Identification of a crystal with the required minimum direct gap among crystals of space group R3m

The search covers 10 crystals of space group R3m, with a target minimum direct gap of 1.4 eV and a tolerance of 0.1 eV. Calculations are made with PBEsol in Quantum ESPRESSO, one candidate at a time. Earlier calculations give the following values of mean nearest-neighbour distance for the candidates.

\begin{tabular}{lr}
\hline
candidate & mean nearest-neighbour distance (Å) \\
\hline
MgTiO3 & 1.87 \\
AlGaB2N4 & 1.66 \\
YInS2 & 2.81 \\
GePbTeSe & 2.91 \\
Ga4CdAs4S & 2.43 \\
MgGa2O4 & 1.93 \\
Ga5As3P2 & 2.39 \\
TaCu3Se3S & 2.35 \\
Al3B2N5 & 1.69 \\
Ba4GeTe4Se & 3.30 \\
\hline
\end{tabular}

In choosing among the candidates, use is made of the observation that, for crystals of space group R3m, a larger mean nearest-neighbour distance mostly goes with a smaller minimum direct gap. First, Al3B2N5 is calculated. Its minimum direct gap is 3.8 eV. This is too high, so a crystal with a larger mean nearest-neighbour distance is taken next: YInS2, with 2.81 Å. It gives 1.6 eV. A straight line through the last two results puts the target at a mean nearest-neighbour distance of about 2.91 Å. GePbTeSe comes nearest among those left (2.91 Å) and gives 0.4 eV. The search was ended without a match. From the results obtained and the rule applied in the search, the wanted crystal is expected to have a mean nearest-neighbour distance between 2.81 Å and 2.91 Å, but none of the untried candidates falls in this range. The closest value was found for YInS2, at 1.6 eV.